# Finding a target longitudinal speed of sound among crystals that contain lithium

The aim is to find, among 11 crystals that contain lithium, one with a longitudinal speed of sound of 6.591 km/s, within 0.100 km/s. Candidates are calculated one by one with vdW-DF-cx in SIESTA.

The table below lists the mean atomic mass already known for each candidate.

| candidate | structure | mean atomic mass (u) |
|---|---|---|
| LiCdBi | half-Heusler | 109.44 |
| LiMgAl | half-Heusler | 19.41 |
| LiMgSb | half-Heusler | 51.00 |
| LiLuCu2 | Heusler | 77.25 |
| Li2InNi | F-43m | 46.85 |
| Li2TaSbO6 | R3 | 41.26 |
| LiNbO3 | R3c | 29.57 |
| LiZrAlPd | F-43m | 57.89 |
| LiNbCl6 | R-3 | 39.07 |
| NaLi2As | Heusler | 27.95 |
| Li4HI3 | Pm-3m | 51.18 |

Earlier results for crystals that contain lithium show that those with a higher mean atomic mass mostly have a lower longitudinal speed of sound. This guides the choice.

Run 1 is LiCdBi. Its longitudinal speed of sound is 2.775 km/s.

The result falls short of the target. Next is a crystal with a lower mean atomic mass, LiNbO3 (29.57 u), which gives 6.534 km/s.

This is the crystal sought, and the search ends.